The task is to locate the biaxial strain in its plane for which the minimum direct gap of GeSnSb4Te8 (single layer) equals 0.727 eV, with a tolerance of 0.008 eV. All runs use LDA in CP2K 2026.2. Runs can be carried out at 0, +1, +2 and +4 %, and at no other settings.

Starting at 0 %, the calculation returns 0.785 eV. Because the opening run at the extreme end of the range already produced a value above the target, the search could move in one direction only. At +1 % the result was 0.725 eV. In total two runs were needed, as this result falls within the tolerance.